For Pt (fcc), which share of Pt replaced by Pd gives a density of states near the Fermi level of 1.618 states/eV per atom within 0.007 states/eV per atom? Calculations with PBEsol in VASP 6.6.1 answer this. Results can be obtained only for 0, 37.5, 62.5, 75 and 100 %.

We begin at 62.5 % and get 1.562 states/eV per atom.

The value is below target. To find the direction, we run at 37.5 %. Result: 1.521 states/eV per atom.

The last two points, joined by a straight line, hit the target near 97 %. Next run: 100 %. Result: 1.616 states/eV per atom.

This is within the tolerance. The search ends after three runs.